For BaCaZr2O6 (P4/mmm), the pressure is to be found at which the lattice parameter c comes to 8.1593 Å, with a tolerance of 0.0080 Å. The runs are done with PET-MAD-S 1.6 in UPET. Runs can be performed at the following settings only: 0, 2.5, 5 and 10 GPa.

The first run is made at 2.5 GPa, and 8.2665 Å is obtained. It is known that pressure usually shortens the lattice parameters. With the current value too high, the search was therefore moved to 5 GPa, which gave 8.2271 Å. The last two runs are joined by a straight line, which meets the target at about 9.3 GPa. The nearest setting, 10 GPa, gives 8.1551 Å. The target of 8.1593 Å is reached within the tolerance. No further settings were tried.

All runs described above are listed in the table below, in the order in which they were carried out.

```
pressure (GPa),c (Å)
2.5,8.2665
5,8.2271
10,8.1551
```